The task is to find the pressure at which YB2 (P6/mmm) has a mean nearest-neighbour distance of 2.1493 Å, within 0.0020 Å, using PBE calculations in CP2K 2026.2. The search is confined to 0, 3, 6 and 12 GPa, as these are the only settings at which runs can be made.

To begin with, a calculation at 0 GPa yields 2.1737 Å. It is well established that pressure usually brings the atoms closer together. Given that the current value is too high, 3 GPa is the natural next choice, and it yields 2.1607 Å. A linear estimate puts the target at about 5.6 GPa. With 6 GPa as the closest available setting, the calculation returns 2.1486 Å. With that, the target of 2.1493 Å is met within the tolerance after three runs.